This section looks for a crystal among 11 crystals of space group C222 whose minimum optical phonon frequency is 165.3 cm⁻¹, within 4.0 cm⁻¹. Candidates are calculated one after another with PET-OMat-S in UPET.

Earlier calculations give the bulk modulus for every candidate, as listed here.

```
candidate,bulk modulus (GPa)
PdPtSn8,50.0
HfTa2Si6,166.7
Cr3Si4As2,166.2
Ga8AuSb,51.5
TiNb2Si6,161.2
Ta3Si4Ge2,170.1
HfTa2VO8,153.3
NbW2Si6,201.3
ZnNiSn8,46.8
Cr2WSi6,210.4
ZnPtSn8,46.1
```

The choice of candidates follows a pattern seen in earlier results for crystals of space group C222: a higher bulk modulus mostly comes with a higher minimum optical phonon frequency.

Starting with ZnNiSn8, the calculation gives 38.8 cm⁻¹. With the result too low, NbW2Si6 follows, having a higher bulk modulus of 201.3 GPa. It gives 139.6 cm⁻¹. That is too low, so a crystal with a higher bulk modulus comes next: Cr2WSi6, with 210.4 GPa. It gives 166.4 cm⁻¹. That makes it the crystal sought, and the search stops after three runs.